The pressure required for TaCo3 (R-3m) to have a density of 13.29 g/cm³, within a tolerance of 0.03 g/cm³, is found through a series of PBEsol calculations in the unnamed plane-wave code. Runs can be carried out at -2, -1, 0, 0.3, 0.7, 1.5, 5, 7.5 and 10 GPa, and at no other setting.

At 0 GPa, the initial run gives 12.86 g/cm³. The value obtained so far is too low. Since pressure raises the density, the next run uses 0.7 GPa, which gives 12.89 g/cm³.

A linear estimate from the last two results places the target near 10.03 GPa. The closest setting available, 10 GPa, yields 13.30 g/cm³. The target of 13.29 g/cm³ is thereby met within the tolerance, and the search ends after three runs.